# Search for a target bulk modulus among crystals of space group Fm-3m

Which of 10 crystals of space group Fm-3m has a bulk modulus of 34.95 GPa, within 4.00 GPa? To answer this, the bulk modulus is computed with PBE, using GPAW, for one candidate at a time.

The following table summarizes the mean nearest-neighbour distance of the candidates, as obtained in earlier calculations.

```
candidate  mean nearest-neighbour distance (Å)
CaTa2O6                                  2.075
Li3In                                    2.878
Rb2KScH6                                 2.306
Rb2NaYF6                                 2.388
Cs2TaCl6                                 2.719
Ba2ZnSeO6                                2.099
RbKMn2F6                                 2.322
K2WCl6                                   2.633
Rb2WCl6                                  2.657
Cs2SnCl6                                 2.768
```

The choice is guided by earlier results for crystals of space group Fm-3m, in which a larger mean nearest-neighbour distance was mostly accompanied by a lower bulk modulus. The search begins with Li3In, and the calculation gives 25.68 GPa. The result lies below the target, so the search turns to Cs2SnCl6, whose mean nearest-neighbour distance of 2.768 Å is smaller. Its calculated value is 8.79 GPa. With Cs2SnCl6, the result moves away from the target rather than toward it. The mean nearest-neighbour distance is evidently not all that counts, and further candidates are needed. Because the last result is too low, the search moves to a crystal with a smaller mean nearest-neighbour distance, namely Rb2WCl6 (2.657 Å). The result is 10.60 GPa. Since the result is below the target, a crystal with a smaller mean nearest-neighbour distance is chosen next. This is K2WCl6, whose mean nearest-neighbour distance is 2.633 Å, and its result is 12.59 GPa. Because the last result is too low, the search moves to a crystal with a smaller mean nearest-neighbour distance, namely Rb2NaYF6 (2.388 Å). The result is 36.02 GPa. That result is within the tolerance, so this is the crystal that was sought.